Tuning the minimum direct gap of Si5GeN8 (Cc) through the biaxial strain in the (001) plane

This part of the report searches for the biaxial strain in the (001) plane that gives Si5GeN8 (Cc) a minimum direct gap of 4.89 eV, within 0.03 eV, based on calculations with r2SCAN in VASP 6.6.1. Only the settings -1, 0, +1 and +2 % were available for the runs.

Starting at -1 %, the calculation returns 5.11 eV. Run one used an end setting and came out too high. That leaves settings on one side only. Next is 0 %, which gives 4.91 eV. This is close enough to the target of 4.89 eV, so the search ended after two runs.